**Finding the share of S replaced by Se at which Cd2HgS3 (P3m1) reaches a set Poisson's ratio**

Question: which share of S replaced by Se gives Cd2HgS3 (P3m1) a Poisson's ratio of 0.279, within 0.001? It is answered by runs with Stillinger-Weber in LAMMPS. Only the following settings are available: 0, 16.7, 66.7, 83.3 and 100 %.

The first run, at 83.3 %, gives 0.282.

That is too high, and one run alone does not show which way to go, so a second run is made at 66.7 %. It gives 0.278.

This is within the tolerance, so the search ends here.

Exactly 0.279 would lie near 70.9 %, interpolated between the runs.